Finding a crystal with the right mean nearest-neighbour distance among crystals of three elements

Using SevenNet-0 in SevenNet 0.13.0, we calculate the mean nearest-neighbour distance of one candidate at a time, looking among 12 crystals of three elements for one that gives 1.960 Å within 0.030 Å.

The table below gives the mean atomic mass of each candidate, which we know beforehand.

```
candidate           mean atomic mass (u)
TaCu2Rh (P4/mmm)                     103
MnCo2Si (Heusler)                     50
FeNiSi2 (P2_1)                        43
SiGeO4 (P2_12_12)                     27
LaAu2Si2 (I4/mmm)                    118
SrZn2Sb2 (P-3m1)                      92
FePd6Sb (P4/mmm)                     102
FeCoB2 (Pmn2_1)                       34
Ni2Cu2N (P4/mmm)                      52
Sc3AlC (Pm-3m)                        35
SrCu2O2 (I4_1/amd)                    49
YTaO4 (P-4m2)                         56
```

Among crystals of three elements, earlier results show that the mean nearest-neighbour distance is mostly larger when the mean atomic mass is higher. This guides our choice of candidate. We start with Ni2Cu2N. The calculation gives 2.019 Å. Too high. The next candidate should have a lower mean atomic mass, so we take SrCu2O2, at 49 u, and get 1.975 Å. This is within the tolerance of the target, so this crystal is the one we were looking for.